Aim: to find which of 13 crystals that contain zinc has a maximum zone-centre phonon frequency without LO shift of 642 cm⁻¹, within 20 cm⁻¹. The maximum zone-centre phonon frequency without LO shift is calculated with PBE in the unnamed code, one candidate at a time.

Earlier calculations give the following values of bulk modulus for the candidates.

\begin{tabular}{lr}
\hline
candidate & bulk modulus (GPa) \\
\hline
ZnHg3Se3S (R3m) & 47.3 \\
Zn3Cd2Te2S3 (R3m) & 48.7 \\
Zn3Cd3Se5S (P3m1) & 50.6 \\
ZnCd4Se5 (Imm2) & 46.5 \\
ZnSnO3 (P2/c) & 90.6 \\
NbZn2 (cubic Laves) & 142.3 \\
ZnIn2Se4 (I-4) & 28.8 \\
ZnCd4S5 (Imm2) & 55.8 \\
Zn4Te2SeS (Cm) & 51.2 \\
Zn3TeS2 (I-4m2) & 58.3 \\
ZnHgSiSe4 (I-4) & 31.4 \\
ZnIn2SiO6 (P-6m2) & 109.4 \\
ZnHg2SeS2 (P3m1) & 50.8 \\
\hline
\end{tabular}

Earlier results for crystals that contain zinc show that those with a higher bulk modulus mostly have a higher maximum zone-centre phonon frequency without LO shift. This guides the choice of candidates. The first candidate is ZnHg3Se3S, and its maximum zone-centre phonon frequency without LO shift comes out at 252 cm⁻¹. Below target. Next: ZnIn2SiO6, higher bulk modulus (109.4 GPa). Result: 953 cm⁻¹. On a linear estimate the target corresponds to a bulk modulus of about 81.8 GPa. Among those left, ZnSnO3 lies closest with 90.6 GPa. Its result is 651 cm⁻¹. This crystal meets the target of 642 cm⁻¹, which concludes the search after three runs.